# Search over pressure for a chosen shear modulus in Ir (fcc)

The question is which pressure gives Ir (fcc) a shear modulus of 270.7 GPa, within 1.0 GPa. It is answered by calculations with PBEsol, carried out in Quantum ESPRESSO. Calculations are available only at the following settings: 0, 4, 8 and 12 GPa.

The first run, at 4 GPa, gives 253.2 GPa. The value is too low. As a single run gives no direction, a second is made at 8 GPa, giving 261.7 GPa.

A linear estimate from the last two runs puts the target at about 12.2 GPa. The closest setting available is 12 GPa, and it gives 270.0 GPa. This is within the tolerance, and the search ends after three runs.

For reference, the runs described above are tabulated here in the order in which they were performed.

| pressure (GPa) | shear modulus (GPa) |
|---|---|
| 4 | 253.2 |
| 8 | 261.7 |
| 12 | 270.0 |